## Biaxial strain in the (0001) plane and the volume per atom of MnWF6 (R-3)

At which biaxial strain in the (0001) plane does the volume per atom of MnWF6 (R-3) reach 16.63 Å³, within 0.04 Å³? Calculations with PBE in VASP answer this. The calculations can be done at -1.6, -0.8, 0, +0.8 and +1.6 % only.

A first run at -0.8 % gives 16.27 Å³.

The value so far is too low. It is known that stretching a crystal usually gives it more volume. The next run therefore used +0.8 % and gave 16.61 Å³.

This is close enough to the target of 16.63 Å³. The search stops here.